**Finding the strain along [001] under uniaxial stress at which V7Ru (I4/mmm) has a given mean nearest-neighbour distance**

We want the mean nearest-neighbour distance of V7Ru (I4/mmm) to be 2.5361 Å, within 0.0005 Å. The question is which strain along [001] under uniaxial stress gives this. Calculations with r2SCAN+rVV10 in the unnamed code answer it. Only the following settings can be computed: -4.5, -3, -1.5 and 0 %.

The first run is at 0 %. It gives 2.5431 Å. The value so far is too high. We know that stretching a crystal usually moves its atoms apart. So the next setting is -1.5 %, on the side this points to. It gives 2.5396 Å.

A straight line through the last two runs reaches the target at about -3.0 %. The nearest setting available is -3 %. It gives 2.5362 Å. This is within the tolerance, so the search ends.

All runs so far are collected in the following table, in order.

```
strain (%),mean nearest-neighbour distance (Å)
0,2.5431
-1.5,2.5396
-3,2.5362
```